The question is at which pressure the minimum direct gap of MgGeO2 (Amm2) reaches 1.32 eV, within 0.01 eV. I answer it with PBEsol calculations in Quantum ESPRESSO. For this check, calculations are possible at 0, 5, 10 and 15 GPa only, and I cannot add intermediate settings.

The first run, at 5 GPa, gives 1.35 eV. This is above the target, but one run alone does not show the trend. The second run, at 0 GPa, gives 1.40 eV.

A linear estimate from the last two points puts the target near 8.0 GPa. I ran the closest setting, 10 GPa, and got 1.32 eV. This value is acceptable, and I stopped the search.